### Determination of the share of Ni replaced by Pd at which LaNi5 (P6/mmm) attains a prescribed density

It is asked at which share of Ni replaced by Pd the density of LaNi5 (P6/mmm) reaches 8.57 g/cm³, within 0.07 g/cm³. The question is answered by calculations with r2SCAN in VASP. The settings open to calculation are restricted to 0, 20, 60, 80 and 100 %.

The starting point is 80 %, for which 9.78 g/cm³ is found. Because the value is too high and the direction of the required change is not yet known, a second calculation is performed at 100 %. The result is 10.05 g/cm³. The value moved away from the target. A run on the other side, at 60 %, follows and yields 9.49 g/cm³. Although the value moved towards the target, it did not reach it. The setting is therefore taken further, to 20 %, which gives 8.93 g/cm³. A further step in the same direction is needed, and the run at 0 % gives 8.57 g/cm³. The target of 8.57 g/cm³ is reached at 0 %, where 8.57 g/cm³ is found, and the search is concluded after five runs.